**Shear modulus across crystals of space group P3m1: finding a match to the target**

The search covers 11 crystals of space group P3m1, looking for a shear modulus of 13.0 GPa within 2.0 GPa, and each candidate is calculated individually with MACE-MPA-0 in MACE. From earlier calculations, the mean nearest-neighbour distance of each candidate is already known:

| candidate | mean nearest-neighbour distance (Å) |
|---|---|
| CdHg2Se3 | 2.710 |
| ScAgSO | 2.248 |
| Mg2Zn2SeS3 | 2.414 |
| Ti2Mo2CN3 | 2.145 |
| TiTa2Co8Mo | 2.479 |
| CaZn2SbAs | 2.717 |
| AlIn2Bi3 | 2.861 |
| Al2Ga4As5N | 2.348 |
| In2NiCu2Au | 2.679 |
| GaBAsN | 1.828 |
| LaGd3O6 | 2.351 |

Earlier results for crystals of space group P3m1 show that those with a larger mean nearest-neighbour distance mostly have a lower shear modulus, which helps guide the choice of the next candidate.

The first candidate is GaBAsN, and its shear modulus comes out at 49.8 GPa. As the result lies above the target, the search continues with Ti2Mo2CN3, where the mean nearest-neighbour distance is larger at 2.145 Å, and obtains 127.8 GPa. This is a step away from the target for Ti2Mo2CN3, which the rule of thumb did not predict, so the mean nearest-neighbour distance is not the whole story. The search continues with the remaining candidates. Being too high, this calls for a candidate with a mean nearest-neighbour distance that is larger. AlIn2Bi3, at 2.861 Å, gives 11.2 GPa. Since this meets the target value 13.0 GPa, the search is finished.